# A beginner's guide to choosing among crystals that contain cadmium by mean nearest-neighbour distance

Which of 17 crystals that contain cadmium has a mean nearest-neighbour distance of 2.7336 Å, within 0.0300 Å? We calculate the mean nearest-neighbour distance with PBE in GPAW 26.7.0, one candidate at a time. Each candidate's mean atomic mass is known in advance and appears in the table.

| candidate | structure | mean atomic mass (u) |
|---|---|---|
| Ca2MgCdF8 | Pmm2 | 31 |
| Zn2CdNi | P4/mmm | 75 |
| Zn2CdSeS2 | Imm2 | 64 |
| Zn2CdTe2Se | P3m1 | 96 |
| ZnCdHg3Te4Se | Cm | 137 |
| MgCdAg2 | P4/mmm | 88 |
| Cd2Au | antifluorite | 141 |
| BaCd2AsP | P4mm | 94 |
| Mg2CdSb2 | P-3m1 | 81 |
| KScCd2F8 | Cm | 38 |
| BaMgCd4Sb4 | P2/m | 110 |
| Ca2CdGe | Fmmm | 66 |
| MnCd3O4 | Pm-3m | 57 |
| Li4Zn3CdAs4 | P-43m | 53 |
| ZnCdSn4O6 | Cm | 62 |
| CdW6PbSe6 | P-6 | 135 |
| CdHgS2 | P-4m2 | 94 |

Earlier results tell us something helpful about crystals that contain cadmium: those with a higher mean atomic mass mostly have a larger mean nearest-neighbour distance. We let this guide the search.

We start with Cd2Au. The calculation gives 2.8491 Å. Too high. The next candidate should have a lower mean atomic mass, so we take CdW6PbSe6, at 135 u, and get 2.7524 Å. We are now close enough to the target of 2.7336 Å, and this crystal is the one we wanted.